### Searching films that contain oxygen for a given minimum direct gap

This section looks for one among 11 films that contain oxygen with a minimum direct gap of 5.013 eV, within 0.200 eV. Candidates are calculated one at a time with r2SCAN in VASP. Earlier calculations give the mean nearest-neighbour distance for every candidate. They are listed below.

| candidate | crystal structure | film | mean nearest-neighbour distance (Å) |
|---|---|---|---|
| CaWO4(101) | I4_1/a | 14.2 Å | 1.892 |
| In2O3(0001) | R-3c | 7.4 Å | 2.067 |
| SiGeO4(001) | P-42_1m | 16.8 Å | 1.792 |
| MgO(001) | – | 8 Å, Mg at the surface | 2.089 |
| CdSeO4(100) | Pmn2_1 | 6.6 Å | 1.747 |
| BaTeO3(001) | P2_1/m | 20.3 Å | 2.047 |
| Na2SeO4(010) | Fddd | 5.2 Å | 1.848 |
| Al2Si2O7(001) | C2/c | 13.2 Å | 1.636 |
| SnO2(001) | P4_2/mnm | 4.8 Å | 1.968 |
| Li2SiO3(110) | Cmc2_1 | 14.0 Å | 1.703 |
| CsClO4(001) | F-43m | 8.1 Å | 1.753 |

Earlier work on films that contain oxygen gives a rule. A larger mean nearest-neighbour distance mostly means a smaller minimum direct gap. The search follows this rule.

The search starts with Na2SeO4(010). It gives 4.576 eV.

This is too low. So the next candidate should have a smaller mean nearest-neighbour distance. It is SiGeO4(001), with a mean nearest-neighbour distance of 1.792 Å. It gives 1.621 eV.

Against the rule of thumb, SiGeO4(001) moved the result away from the target. So the mean nearest-neighbour distance is only a rough guide. The search goes on. To bring the result up, I went to Al2Si2O7(001), which has a smaller mean nearest-neighbour distance (1.636 Å). Its result was 5.465 eV.

By a linear estimate, the target needs a mean nearest-neighbour distance of about 1.654 Å. Among the remaining crystals, Li2SiO3(110) is closest (1.703 Å). It gives 5.044 eV.

This is the crystal that was looked for. The search ends here.